**NbBrN (P3m1): finding the share of Nb replaced by Ta that gives a wanted mean nearest-neighbour distance**

At what share of Nb replaced by Ta does the mean nearest-neighbour distance of NbBrN (P3m1) reach 2.2515 Å, within 0.0010 Å? Calculations with PBE+D3(BJ) in VASP 6.6.1 were used to find out. Bear in mind that we can only look at 0, 25, 50, 75 and 100 %, since those are the settings for which runs can be done here.

The search begins at 75 %, which gives 2.2571 Å.

The result lies above the target. To learn which way to move, a second run was made at 50 %, and it gives 2.2546 Å.

A straight line through the last two runs reaches the target at about 19 %. The nearest available setting is 25 %, which gives 2.2542 Å.

Still short of the target, though in the right direction. A run further along, at 0 %, yields 2.2516 Å.

The search is finished: the result lies within the tolerance, reached in four runs.

The table below lists every run described above, in the order in which they were made.

| share replaced (%) | mean nearest-neighbour distance (Å) |
|---|---|
| 75 | 2.2571 |
| 50 | 2.2546 |
| 25 | 2.2542 |
| 0 | 2.2516 |